**Density of GaInS2 (P-6m2) as a function of strain along [0001] under uniaxial stress**

Calculations with PBE+D3(BJ) in VASP were used to determine the strain along [0001] under uniaxial stress at which the density of GaInS2 (P-6m2) reaches 4.43 g/cm³, within 0.01 g/cm³. No settings other than -3, -1.5, 0, +1.5 and +3 % were considered in the calculations.

A first run is made at 0 %. It gives 4.33 g/cm³.

The next run used −1.5 %, which gave 4.38 g/cm³. This setting was chosen on the side indicated by physics, since stretching a crystal usually lowers its density and the preceding value was too low.

A linear estimate through the last two results gives about −3.0 %. The closest available setting, −3 %, is used next and yields 4.43 g/cm³.

The target 4.43 g/cm³ is thereby reached within the tolerance, and no further runs were made.

A complete record of the runs, arranged in the order in which they were made, is given in the table below.

| strain (%) | density (g/cm³) |
|---|---|
| 0 | 4.33 |
| −1.5 | 4.38 |
| −3 | 4.43 |